The task is to find the share of Sb replaced by As that brings the lattice parameter b of Mg3Sb2 (C2/m) to 4.5511 Å within 0.0100 Å. I use PET-OMAD-S in UPET 0.3.1 for each run. Runs are only possible at 0, 25, 50, 75 and 100 %.

I start at 100 %, which gives 4.2560 Å.

Starting from the extreme setting gave a value that is too low, so I move inward to 50 %. The result is 4.4248 Å.

The direction was right, the step too small, so I try 25 % further on, which gives 4.4830 Å.

Since the last step helped but did not reach the target, I go further, to 0 %. The result is 4.5450 Å.

This is within the tolerance, so the search ends here after four runs.

For reference, here are all the runs described above, in the order they were carried out.

```
share replaced (%)   b (Å)
100                 4.2560
50                  4.4248
25                  4.4830
0                   4.5450
```